## Finding the biaxial strain in the (100) plane that gives HfPtS4 (P2/m) its target volume per atom

At which biaxial strain in the (100) plane does the volume per atom of HfPtS4 (P2/m) hit 19.442 Å³, within 0.040 Å³? We find out by running rev-vdW-DF2 calculations in VASP 6.6.1. Keep in mind that the calculations can only be done at -3.6, -2.4, -1.2 and 0 %.

We start at 0 % and get 20.305 Å³. So far the result is too high. We know that stretching a crystal usually gives it more volume, so that points to -2.4 % as the next setting. It gives 19.749 Å³.

A straight line through the last two runs reaches the target at about -3.7 %. The nearest available setting is -3.6 %, which gives 19.459 Å³. Good enough: it is inside the tolerance band around 19.442 Å³, so no further runs are needed.